Using VASP 6.6.1 at the PBEsol level, we search for the biaxial strain in the (001) plane at which the volume per atom of Si3C (P-4m2) equals 15.04 Å³ within 0.03 Å³. Runs could be performed exclusively at 0, +1.2, +2.4 and +3.6 %, and no intermediate settings were considered.

The first run, at 0 %, gives 14.58 Å³. The current value is too low. As stretching a crystal usually gives it more volume, the appropriate next setting is +1.2 %, for which the calculation returned 14.80 Å³. A straight line through the last two runs reaches the target at approximately +2.5 %. The nearest available setting, +2.4 %, gives 15.02 Å³. This value lies within the tolerance, and the search therefore ends after three runs.